# The volume per atom of TaGe2 (I4/mmm) as a function of strain along [100] under uniaxial stress

Calculations with LDA in GPAW were used to determine the strain along [100] under uniaxial stress for which TaGe2 (I4/mmm) reaches a volume per atom of 15.67 Å³, within 0.01 Å³. The available runs are restricted to 0, +1, +2 and +3 %, and intermediate settings were not computed.

A first calculation at 0 % yields 15.54 Å³. The value so far is too low, and since stretching a crystal usually gives it more volume, the next run moved to +1 %, which gave 15.60 Å³. A straight line through the last two runs reaches the target at about +2.2 %. The nearest available setting is +2 %, which gives 15.67 Å³. The target, 15.67 Å³, is thus reached within the tolerance after three runs, and the search ends.